**Selecting a candidate by volume per atom from crystals of three elements**

Using VASP 6.6.1 with PBEsol, 14 crystals of three elements are screened one at a time for a volume per atom of 15.68 Å³, within 0.70 Å³. Already available for all candidates is the mean atomic mass, shown below.

```
candidate,structure,mean atomic mass (u)
Na8Se3O,Pm-3m,36.4
GaAlAs2,Pmc2_1,61.6
NiSnSb,Pmn2_1,99.7
NbWO5,Pmc2_1,51.0
TiSn2O6,C2,42.4
Ga2CdSe4,P1,81.1
Al5InN6,P3m1,27.8
WPbO5,I4mm,67.3
HfSnO3,P4mm,69.0
InAgSe2,P3m1,95.2
WGeO4,I4_1md,53.4
HgCdSe2,Pmn2_1,117.7
GaInN2,P6_3mc,53.1
GaNi6Si2,P-62m,53.1
```

Among crystals of three elements, a higher mean atomic mass has mostly gone with a larger volume per atom in earlier results, and the search uses this as a guide. Starting with Al5InN6 gives a volume per atom of 11.26 Å³. With the result too low, the search moves to NbWO5, whose mean atomic mass is 51.0 u, a higher value. It yields 17.36 Å³. Drawing a straight line through the last two points places the target near a mean atomic mass of 44.6 u. TiSn2O6 (42.4 u) is nearest among those left and gives 12.83 Å³. Search status: closed without a match. Based on the results so far and the rule guiding the search, the wanted crystal should have a mean atomic mass between 42.4 u and 51.0 u. None of the untried candidates falls in that range. The closest result was that of NbWO5, at 17.36 Å³.